### The mean nearest-neighbour distance of crystals that contain lead: locating a target value

This example searches among 14 crystals that contain lead. The goal is a mean nearest-neighbour distance of 2.611 Å, within 0.030 Å. Each run calculates one candidate with RPBE in SIESTA 5.4.2. The mean atomic mass of each candidate is already known. It is listed below.

| candidate | structure | mean atomic mass (u) |
|---|---|---|
| Pb2BiPS6 | C2/m | 84.67 |
| Si2Ge4SnPb | Cm | 84.07 |
| Cs2PbCl6 | Fm-3m | 76.19 |
| Pb2BiSbS6 | C2/m | 93.75 |
| CdPbTeSe | P3m1 | 131.55 |
| GeSn6Pb9 | R3m | 165.61 |
| Cd3Pb3Te3SeS2 | Cm | 123.73 |
| TaPb2BiS6 | C2/m | 99.67 |
| PbAs2O6 | P-31m | 50.34 |
| Ba2SnPbO6 | Fm-3m | 69.66 |
| Pb2BiAsS6 | C2/m | 89.07 |
| Sn4PbTe5 | I4/mmm | 132.00 |
| SnPbSO2 | P4/mmm | 77.99 |
| SiSnPbC | P3m1 | 91.50 |

To choose, we look at earlier results for crystals that contain lead. There, a larger mean nearest-neighbour distance mostly goes with a higher mean atomic mass.

Start with Ba2SnPbO6. Its mean nearest-neighbour distance is 2.321 Å.

The result lies below the target. So we turn to TaPb2BiS6, which has a higher mean atomic mass of 99.67 u. Its value is 2.592 Å.

This is the crystal sought. We found it after two runs.